This section looks for the share of Br replaced by Cl that brings the mean nearest-neighbour distance of CsLiBr2 (P4/nmm) to 2.709 Å within 0.005 Å. Each run is a PET-OMat-S calculation in UPET. The settings we are able to run are 0, 25, 50, 75 and 100 %, and no others.

We start at 50 % and get 2.725 Å.

Too high so far. To see which way the value moves, we try 75 % and get 2.722 Å.

The last step went the right way but not far enough, so we go further, to 100 %. That gives 2.709 Å.

This is within the tolerance of the target, so the search stops here.